At which pressure does the band gap of HfSn3O8 (Pmmm) come to 1.138 eV, within 0.010 eV? We settle this by calculations with PBE in CP2K 2026.2. These calculations start from structures previously relaxed with PBEsol. Calculations are available only at the following settings: 0, 1.5, 3, 4.5 and 6 GPa.

A first calculation at 1.5 GPa yields 1.013 eV. Since the result is too low and one point says nothing about the trend, we add a run at 3 GPa. It gives 1.066 eV. The last two runs, joined by a straight line, suggest about 5.0 GPa. We therefore try 4.5 GPa, the nearest available setting, which gives 1.118 eV. We are closer but not there yet, so the next run goes further, to 6 GPa. It yields 1.169 eV. The search ends without a match. The target of 1.138 eV lies between the results for 4.5 GPa and 6 GPa, two neighbouring settings, yet neither is close enough. Of the two, 4.5 GPa comes nearest, with 1.118 eV. Interpolating linearly between them places the target at roughly 5.1 GPa.